**Among crystals of space group R-3m: a crystal with a target minimum optical phonon frequency**

Among 11 crystals of space group R-3m, the one with a minimum optical phonon frequency of 154.18 cm⁻¹, within 6.00 cm⁻¹, is sought. The minimum optical phonon frequency is calculated for one candidate at a time, with PET-OMAD-S in UPET.

The candidates are listed below, with their known mean atomic mass.

| candidate | mean atomic mass (u) |
|---|---|
| Al3P3N8 | 20.42 |
| Al2AsP | 39.96 |
| Ta2SiC | 100.50 |
| Hf2Nb3N5 | 70.57 |
| CoPtO2 | 71.50 |
| Hf2BC | 94.95 |
| Ti2N | 36.58 |
| NaBiSe2 | 97.48 |
| Zr3Nb2N5 | 52.95 |
| NaScO2 | 24.99 |
| NaInSe2 | 73.94 |

For crystals of space group R-3m, earlier results indicate that a higher mean atomic mass mostly goes with a lower minimum optical phonon frequency. The candidates are chosen with this in mind.

The first choice is Ti2N, with a result of 235.70 cm⁻¹. The value is too high. The next candidate, CoPtO2, has a higher mean atomic mass (71.50 u). For it, 156.57 cm⁻¹ is obtained. With this crystal, the search is complete after two runs.